Search over pressure for the target lattice parameter c of GePBr (P6_3mc)

This memo records a search for the pressure at which GePBr (P6_3mc) has a lattice parameter c of 11.891 Å, within 0.090 Å, using rev-vdW-DF2 in VASP. Calculations can be carried out for 0, 1, 2 and 3 GPa only, and at no other setting.

A first calculation at 0 GPa returns 12.080 Å. Value so far: too high. Known behaviour: pressure usually shortens the lattice parameters. Next setting: 1 GPa, result 11.653 Å. The results for the adjacent settings 0 GPa and 1 GPa enclose 11.891 Å, yet each lies outside the tolerance. The closest result belongs to 0 GPa and amounts to 12.080 Å. Joining the two results by a straight line gives an estimate of about 0.4 GPa for the target.